Here the biaxial strain in the (010) plane is varied until the band gap of Si2GeN4 (P2_1/m) comes to 3.74 eV, allowing 0.01 eV either way. Each run is a PBEsol calculation in Quantum ESPRESSO. Only the following settings can be run: -1, -0.5, 0, +0.5 and +1 %.

The first calculation is at 0 % and yields 3.66 eV. The value is below the target. With only one point the direction is unknown, so I tried -0.5 % next, which gives 3.71 eV.

The linear estimate from the last two runs is about -0.80 %. The nearest setting I can use is -1 %, and it gives 3.74 eV. This is within tolerance. The answer is -1 %, with 3.74 eV against the target of 3.74 eV, found in three runs.